## Screening crystals of four elements for minimum optical phonon frequency

Calculations with PET-OMat-S in UPET 0.3.1, carried out for one candidate at a time, are used to find which of 14 crystals of four elements has a minimum optical phonon frequency of 146.56 cm⁻¹ within 4.00 cm⁻¹.

From earlier calculations, the candidates have the following values of bulk modulus.

| candidate | bulk modulus (GPa) |
|---|---|
| TiTaSiGe (Cm) | 141.6 |
| Cu2AgAuSn2 (I4mm) | 79.9 |
| In2CuAuSn6 (C2) | 47.5 |
| LuZnInNi (F-43m) | 90.0 |
| Cd3CoNi3Ag (P4mm) | 93.3 |
| Mg2Cd3SeS4 (Imm2) | 69.1 |
| AlSbPN (P3m1) | 74.2 |
| Al2In3Bi2As3 (R3m) | 43.0 |
| MgZnHgTe3 (Imm2) | 36.5 |
| Mn2NiAuSb2 (R3m) | 88.6 |
| AlCoCuPt (P4mm) | 165.8 |
| GdAgHgPt (F-43m) | 81.0 |
| CoNi2PdB4 (Pm) | 250.3 |
| Zr2TiPtSi4 (Pm) | 141.1 |

Earlier results for crystals of four elements show that those with a higher bulk modulus mostly have a higher minimum optical phonon frequency. This trend guides the choice of candidates.

Calculated first, Mg2Cd3SeS4 has a minimum optical phonon frequency of 42.09 cm⁻¹.

A result below the target calls for a crystal with a higher bulk modulus. The next candidate, CoNi2PdB4 (250.3 GPa), gives 147.14 cm⁻¹.

This crystal is therefore the one sought, and the search ends.